The aim is to find the pressure at which the mean nearest-neighbour distance of Se (C2/m) comes to 2.6269 Å, within 0.0010 Å. Calculations with r2SCAN in VASP are used for this. Calculations are possible at 0, 1.5, 3, 4.5 and 6 GPa and at no other settings.

Starting at 1.5 GPa, the result is 2.6370 Å.

The value obtained is too high. Physically, pressure usually brings the atoms closer together. The search accordingly proceeds to 4.5 GPa, with a result of 2.6265 Å.

Since this is within the tolerance, the search is closed, having taken two runs in total.

An interpolation between the runs places the exact target of 2.6269 Å at about 4.39 GPa.